# Mean nearest-neighbour distance of V3Ag (Cu3Au type) as a function of pressure

The task is to locate the pressure for which the mean nearest-neighbour distance of V3Ag (Cu3Au type) equals 2.7213 Å, with a tolerance of 0.0020 Å. All runs use PET-MAD-S 1.6 in UPET 0.3.1. Because the runs were restricted to 0, 2.5, 5 and 7.5 GPa, intermediate settings are not considered here.

At 7.5 GPa, the initial calculation yields 2.6943 Å. Given that pressure usually brings the atoms closer together, and that the present value is too low, the setting 2.5 GPa follows. Its result is 2.7206 Å. In total two runs were needed, as this result falls within the tolerance.